### The linear thermal expansion coefficient at 300 K of HfB2 (P6/mmm) as a function of pressure, with a search for a target value

Here I determine, with PET-OMAD-S calculations in UPET 0.3.1, the pressure at which HfB2 (P6/mmm) has a linear thermal expansion coefficient at 300 K of 5.39 ×10⁻⁶/K within 0.05 ×10⁻⁶/K. The available settings are 0, 2.5, 5 and 10 GPa, and I have no runs between them.

At 0 GPa, the first result is 5.08 ×10⁻⁶/K. The first run uses the setting at one end of the range and gives a value that is too low. Only settings on one side remain, so 5 GPa comes next. It gives 5.66 ×10⁻⁶/K. The last two runs, joined by a straight line, point to about 2.7 GPa. I take 2.5 GPa as the nearest setting and obtain 5.36 ×10⁻⁶/K. This falls within the tolerance, so I ended the search.